## Identification of a crystal with the required mean nearest-neighbour distance among crystals that contain silicon

From 11 crystals that contain silicon, a crystal with a mean nearest-neighbour distance of 2.37 Å, within 0.03 Å, is to be found. Candidates are calculated singly with PBEsol+D3 in GPAW 26.7.0. Each candidate is listed below together with its known mean atomic mass.

| candidate | structure | mean atomic mass (u) |
|---|---|---|
| CaAl2Si2 | P-3m1 | 30 |
| Si2N2O | Cmc2_1 | 20 |
| ZnSiAs2 | I-42d | 61 |
| SiS2 | Ibam | 31 |
| ZnBeSi2As4 | I-42m | 54 |
| SiC3 | P-4m2 | 16 |
| SiGe5Sn2 | P3m1 | 79 |
| CdSiP2 | I-42d | 51 |
| SiSe2 | CdI2 type | 62 |
| MgSiAs2 | P3m1 | 51 |
| Na2SiO3 | Cmc2_1 | 20 |

In choosing among the candidates, use is made of the observation that, for crystals that contain silicon, a higher mean atomic mass mostly goes with a larger mean nearest-neighbour distance.

The first candidate is Na2SiO3, with a mean nearest-neighbour distance of 1.85 Å. The result is too low. ZnBeSi2As4, whose mean atomic mass is higher at 54 u, follows and gives 2.27 Å. From a straight line through the two latest results, a mean atomic mass of about 62 u is expected. Of the remaining crystals, SiSe2 (62 u) is nearest, giving 2.46 Å. The linear estimate based on the last two results is a mean atomic mass of 58 u. ZnSiAs2, with 61 u, is the closest candidate left, and 2.37 Å is obtained. This crystal is therefore the one that was sought, and the search ends.